Which of 11 crystals that contain manganese has a band gap of 1.14 eV, within 0.10 eV? To answer this, the candidates are calculated one at a time with PBEsol+DMFT in w2dynamics 1.1.5 on the bands of Quantum ESPRESSO 7.5. Before these calculations, the structures were relaxed with HSE06. DMFT describes the paramagnet at 600 K. For each candidate, the known mean atomic mass is listed below.

```
candidate     structure  mean atomic mass (u)
SrMnTeO6           P312                 40.68
SrMnWO6            P312                 46.93
MgMnF6            Fm-3m                 24.15
ZrMnIrSi          F-43m                 91.62
MnS            wurtzite                 43.50
ZrMnIrGe          F-43m                102.75
MgMnCu4Si2S8         Pm                 40.38
Mn3CdTe4          P-43m                 98.45
Mn5HgSe2S4         P3m1                 63.46
MnWO4              P2/c                 50.46
MgMnW2O8             P2                 47.91
```

For crystals that contain manganese, a higher mean atomic mass mostly goes with a smaller band gap. The search uses this as a guide.

The search starts with SrMnTeO6. It gives 2.75 eV. Since this is too high, Mn5HgSe2S4 is chosen next. Its mean atomic mass, 63.46 u, is higher. It gives 1.15 eV. This crystal fits. Two runs were made in all.